## Which of the films that contain fluorine comes closest to the target ionisation energy

We have been working through 10 films that contain fluorine to find one with an ionisation energy of 6.54 eV, within 0.30 eV, by calculating the ionisation energy of each candidate in turn with HSE06@PBE in GPAW. Before these calculations, the crystal structures had been relaxed with PBEsol. The band gap of each candidate is known from earlier calculations and is listed in the table below.

| candidate | crystal structure | film | band gap (eV) |
|---|---|---|---|
| SrF2(110) | fluorite | 8.2 Å | 7.57 |
| SrBrF(100) | P4/nmm | 10.5 Å | 5.33 |
| Zr3Si3N6Cl2F4(010) | – | 7 Å, Cl at the surface | 4.26 |
| Cd2HgF6(100) | Immm | 7.7 Å | 4.13 |
| KSbF6(001) | Fm-3m | 4.5 Å | 7.95 |
| PbClF(100) | P4/nmm | 6.1 Å | 4.34 |
| Cs2HF(11-20) | R-3m | 6.5 Å | 3.14 |
| CsBiF6(11-20) | R-3 | 12.0 Å | 5.37 |
| K2GeF6(10-10) | P-3m1 | 19.5 Å | 8.34 |
| ZrNF(001) | P2_1/c | 5.3 Å | 2.32 |

Since earlier work on films that contain fluorine found that a larger band gap usually accompanies a higher ionisation energy, the candidates were chosen with this in mind.

1. The search opened with SrF2(110), which gave 8.39 eV.
2. The result was too high. We therefore chose a candidate with a smaller band gap, CsBiF6(11-20) with 5.37 eV, and obtained 11.45 eV.
3. Contrary to the trend we had relied on, CsBiF6(11-20) moved the result away from the target, which tells us that more than the band gap is at work. We went on with the search. Since the value lay above the target, the next candidate was ZrNF(001), which has a smaller band gap of 2.32 eV, and its calculation returned 3.58 eV.
4. Following a straight line through the previous two results, we looked for a band gap near 3.47 eV. The best match left was Cs2HF(11-20), with 3.14 eV, and it gave 3.86 eV.
5. The result was too low. We therefore chose a candidate with a larger band gap, SrBrF(100) with 5.33 eV, and obtained 6.64 eV.

This is the crystal that was sought, so the search ended here after five runs.